Target: an elastic constant C33 of 57.61 GPa within 4.00 GPa, among 11 crystals of space group R-3m that contain fluorine. Each candidate is calculated in turn with PET-OMat-S in UPET.

Each candidate's mean nearest-neighbour distance is already known from earlier calculations:

```
candidate    mean nearest-neighbour distance (Å)
Cs2ZrNi3F12                                2.124
CaMnI2F2                                   2.355
SrCoF6                                     1.916
Cs4CrPtF12                                 2.215
Cs4Ni3HgF12                                2.274
Cs2ZrFe3F12                                2.158
CaCoF6                                     1.896
Cs2ZrZn3F12                                2.138
Cs4MnNi3F12                                2.262
BaCoF6                                     1.938
Rb4CrPtF12                                 2.176
```

The search is guided by earlier results for crystals of space group R-3m that contain fluorine: where the mean nearest-neighbour distance is larger, the elastic constant C33 is mostly lower. For Rb4CrPtF12, the first candidate, elastic constant C33 is 24.85 GPa. Since the target is undershot, the next candidate is Cs2ZrZn3F12, whose mean nearest-neighbour distance is smaller at 2.138 Å, and it returns 56.42 GPa. Match found after two runs: this crystal meets 57.61 GPa within tolerance.